Tuning the maximum zone-centre phonon frequency without LO shift of ZnCO3 (R-3c) by pressure

To find the pressure giving ZnCO3 (R-3c) a maximum zone-centre phonon frequency without LO shift of 1403 cm⁻¹ (tolerance 4 cm⁻¹), a series of PBEsol calculations was run in VASP. Settings other than 0, 5, 10, 15 and 20 GPa cannot be run.

The first run, at 15 GPa, gives 1470 cm⁻¹.
The value is too high, and the direction of change is not yet known, so a second run is made at 5 GPa, giving 1428 cm⁻¹.
A straight line through the last two runs reaches the target at about −1.0 GPa. The nearest available setting is 0 GPa, which gives 1404 cm⁻¹.
The deviation from the target is within the tolerance, which ends the search.